Which share of Sb replaced by Bi brings the lattice parameter a of InSb (zinc blende) to its target value

Our aim was to locate the share of Sb replaced by Bi at which InSb (zinc blende) has a lattice parameter a of 6.752 Å, allowing a deviation of 0.009 Å, and we did this through a series of MACE-MPA-0 calculations in MACE. The set of settings we were able to run comprises 0, 25, 50, 75 and 100 % and nothing else.

At 50 %, the first calculation returned 6.704 Å.

That was lower than wanted, but one run could not show which way to go, so we probed at 100 % as well and found 6.794 Å.

The last two runs, joined by a straight line, point to about 77 %. At 75 %, the nearest setting we could use, the calculation gave 6.750 Å.

Since this is within the tolerance, the search was complete.